A wanted volume per atom for TaWC2 (P4/mmm) by adjusting the biaxial strain in the (100) plane

At which biaxial strain in the (100) plane does the volume per atom of TaWC2 (P4/mmm) reach 10.97 Å³, within 0.01 Å³? Runs with CHGNet 0.3.0 in the chgnet package answer this. The available settings are 0, +1.2, +2.4 and +3.6 %. No other setting can be run.

A first run at 0 % yields 10.90 Å³.
It is known that stretching a crystal usually gives it more volume. Because the current value is too low, the next run used +2.4 % and obtained 11.04 Å³.
Drawing a straight line through the last two results puts the target near +1.2 %. The run at +1.2 %, the nearest setting, gives 10.97 Å³.
Since the result is within the tolerance, the search ends.